## Screening crystals that contain gallium for a wanted Debye temperature

Which of 12 crystals that contain gallium has a Debye temperature of 233.17 K, within 10.00 K? To answer this, candidates are calculated one after another with MACE-MPA-0 in MACE 0.3.16. The following table gives the known mean atomic mass of each candidate.

| candidate | structure | mean atomic mass (u) |
|---|---|---|
| SmGa2FeNi | I-4m2 | 80.9 |
| Y4GaN5 | R-3m | 49.5 |
| AlGa2InO6 | R3 | 37.7 |
| AlGa3P2N2 | Cm | 40.8 |
| Al2Ga6SbAs7 | P3m1 | 69.9 |
| ScAl2GaS6 | R3 | 36.1 |
| AlGaIn2P4 | P-42m | 56.3 |
| Al3GaInAs2P3 | Pm | 50.8 |
| HfGa4O8 | C2/m | 45.0 |
| Li3GaIn2O6 | C2/m | 34.7 |
| Al2Ga4PN5 | P3m1 | 36.2 |
| LuGa2InO6 | Cm | 52.5 |

Among crystals that contain gallium, a higher mean atomic mass has mostly come with a lower Debye temperature in earlier results. The search used this to decide which candidate to try.

For the first candidate, AlGaIn2P4, the result is 359.73 K.

This is too high, so a crystal with a higher mean atomic mass is next: Al2Ga6SbAs7, whose mean atomic mass is 69.9 u. It gives 291.16 K.

Since the value is too high, the next candidate is SmGa2FeNi, with a higher mean atomic mass of 80.9 u. Its result is 226.62 K.

This crystal meets the target within the tolerance, which ended the search after three runs.